Calculations with LDA in ABINIT are used to find the thickness of a film with (001) faces that gives LiI (rock salt) a minimum direct gap of 4.17 eV, with a tolerance of 0.01 eV. The geometries were taken from earlier relaxations with PBEsol. Runs are available at 5.9, 8.9, 11.8 and 14.8 Å and at no intermediate or further settings.

At 8.9 Å, the first calculation gives 4.23 eV. This is too high. Since one run does not show which direction to go, a second run is made at 5.9 Å. It gives 4.27 eV. The wrong direction was chosen in the last step, so the next setting is 11.8 Å. It gives 4.19 eV. The last step did not go far enough, although the direction was correct. The run at 14.8 Å gives 4.17 eV. The result is within the tolerance, which ends the search. In total, four runs were needed.